To find which of 11 crystals that contain oxygen reaches a mean nearest-neighbour distance of 2.02 Å within 0.02 Å, candidates are calculated in turn with HSE06 in VASP. Each candidate's mean atomic mass, which is already available, is given in the table below.

| candidate | structure | mean atomic mass (u) |
|---|---|---|
| Mg2AlGa3O8 | R-3m | 29.48 |
| Sr2SiO4 | I4/mmm | 38.19 |
| LaLu3Y2O9 | Cm | 65.71 |
| SiPbO4 | F-43m | 49.88 |
| MgSnO3 | cubic perovskite | 38.20 |
| TaNb3Ga4O16 | C2 | 41.44 |
| Ga2CuAgO4 | P-6m2 | 46.86 |
| Ba2LaRuO6 | P-1 | 61.06 |
| MgGa2O4 | spinel | 32.54 |
| Ca8Bi3AsO2 | Amm2 | 75.32 |
| SiO2 | rutile | 20.03 |

In earlier results for crystals that contain oxygen, candidates with a higher mean atomic mass have mostly had a larger mean nearest-neighbour distance. This is used here to narrow the choice.

We begin with MgGa2O4, for which the calculation gives 1.98 Å.

The value is below the target. The next candidate therefore has a higher mean atomic mass: Sr2SiO4, at 38.19 u, gives 2.03 Å.

This crystal meets the requirement, and the search is complete after two runs.